For a set of 11 crystals of 5 elements, the task is to find one with a mean nearest-neighbour distance of 2.60 Å, within 0.02 Å. Candidates are calculated one by one with PBEsol in the unnamed code. The candidates and their known mean atomic masses are listed in the table.

| candidate | structure | mean atomic mass (u) |
|---|---|---|
| ZrTi2NbSi6Ge2 | C222 | 49 |
| GaAg2BTe3Se | P1 | 95 |
| Cd3HgTeSe2S | Cm | 107 |
| BaSrZrTiO6 | Pmm2 | 46 |
| Ba4AlGa3Si4H4 | P3m1 | 56 |
| BaCa3Nb2Al2O12 | I4mm | 34 |
| HfSiGe4Sn2O16 | P1 | 41 |
| Ta3Nb4VC5N3 | Cm | 67 |
| MgZnSi2Sb2As2 | C2 | 67 |
| Mg3Zn2CdSe3S3 | P31m | 54 |
| Ta2FeRuPb4O12 | I4/mmm | 77 |

The next candidate was chosen using a trend from earlier results for crystals of 5 elements: a higher mean atomic mass mostly goes with a larger mean nearest-neighbour distance.

The first candidate is MgZnSi2Sb2As2, and its mean nearest-neighbour distance comes out as 2.47 Å.

Too low, so a crystal with a higher mean atomic mass is tried: Ta2FeRuPb4O12, at 77 u, which gives 2.11 Å.

Contrary to the rule of thumb, the result for Ta2FeRuPb4O12 is further from the target. This means the mean atomic mass is not all that counts, and another candidate is needed. Since the value is too low, the next candidate is Cd3HgTeSe2S, with a higher mean atomic mass of 107 u. Its result is 2.60 Å.

This crystal is therefore the one the search was looking for.